## Finding the share of Sb replaced by P that gives In4Sb3As (P-43m) a chosen mean nearest-neighbour distance

This search looks for the share of Sb replaced by P at which the mean nearest-neighbour distance of In4Sb3As (P-43m) equals 2.669 Å, to within 0.009 Å. All runs are done with PBE+D3(BJ) in CP2K. Runs can only be done at 0, 33.3, 66.7 and 100 %.

The first run, at 0 %, gives 2.749 Å. An end setting was tried first, and the value it gave lies above the target. The remaining candidates are therefore all on one side. 33.3 % is next and yields 2.672 Å. That lies within the tolerance around the target of 2.669 Å. The search stops here.